The goal is to find the biaxial strain in the (001) plane that brings the band gap of GaAs (zinc blende) to 0.242 eV, with a tolerance of 0.007 eV. Each run is a PBE calculation in VASP 6.6.1. The available runs cover -2.4, -1.6, -0.8 and 0 %, and no other settings.

The calculation at 0 % comes out at 0.155 eV. Our first run sat at the end of the range of settings, and its value came out too low. Only settings on one side remain, so we try −1.6 % next, which gives 0.230 eV. That moved toward the target, but not far enough. The next run is further on, at −2.4 %, and gives 0.263 eV. No setting reaches the target. The neighbouring settings −2.4 % and −1.6 % give results on either side of 0.242 eV, but neither is within the tolerance. The closest is −1.6 %, with 0.230 eV. A straight line between the two results reaches 0.242 eV at about −1.89 %.

To keep track, every run mentioned above is listed here in the order in which it was made.

| strain (%) | band gap (eV) |
|---|---|
| 0 | 0.155 |
| −1.6 | 0.230 |
| −2.4 | 0.263 |